Selecting from crystals that contain tellurium by target density of states near the Fermi level

One candidate at a time, the density of states near the Fermi level of 9 crystals that contain tellurium is calculated with revPBE in SIESTA until one comes to 0.571 states/eV per atom within 0.020 states/eV per atom. The crystal structures had been relaxed beforehand with PBEsol. The candidates are listed below with their mean atomic mass, which is already known.

| candidate | structure | mean atomic mass (u) |
|---|---|---|
| FeIrTeC | Pmn2_1 | 97 |
| MnCdTe2 | P-3m1 | 106 |
| RhTe2 | Pnnm | 119 |
| GaIn2Te2Se | P3m1 | 106 |
| CrTe | NiAs type | 90 |
| ZrWTe8 | P422 | 130 |
| FeRuTeC | Pmn2_1 | 74 |
| AgInTe2 | R3m | 119 |
| HfWTe8 | P422 | 138 |

Earlier results for crystals that contain tellurium show that those with a higher mean atomic mass mostly have a lower density of states near the Fermi level, which guides the choice. Candidate one is ZrWTe8: 0.273 states/eV per atom. That is too low. The next candidate has a lower mean atomic mass: FeIrTeC (97 u), which gives 0.577 states/eV per atom. This crystal is the one sought, and the search ends.